I am looking for a crystal among 13 crystals that contain gallium whose band gap is 1.7 eV, give or take 0.1 eV. Each candidate is calculated separately with LDA in Quantum ESPRESSO. The crystal structures were relaxed beforehand with PBE.

The mean atomic mass is already known for every candidate and is listed below.

| candidate | mean atomic mass (u) |
|---|---|
| Ga6AsP5 (R3) | 54 |
| Al4GaBN6 (P3m1) | 23 |
| GaCuO2 (P3m1) | 41 |
| Ga2SiGeO7 (Cm) | 32 |
| GaAuO2 (P3m1) | 75 |
| Sr2TaGaO6 (I4/m) | 52 |
| AlGaPN (P3m1) | 35 |
| GaIn2As2N (P3m1) | 77 |
| ScGaS3 (R3c) | 42 |
| Al2Ga3N5 (I-4m2) | 33 |
| GaSb (Pmmn) | 96 |
| GaMo4Se8 (F-43m) | 83 |
| Ga3In3WO12 (R3) | 49 |

Earlier results for crystals that contain gallium show that those with a higher mean atomic mass mostly have a smaller band gap. This relation guides the choice among the candidates.

The first calculation, for GaAuO2, gives a band gap of 0.0 eV.

That is too low, so the next candidate should have a lower mean atomic mass. I chose Ga3In3WO12, whose mean atomic mass is 49 u. It gives 1.8 eV.

I stopped after two runs, since Ga3In3WO12 gives 1.8 eV and so meets the target.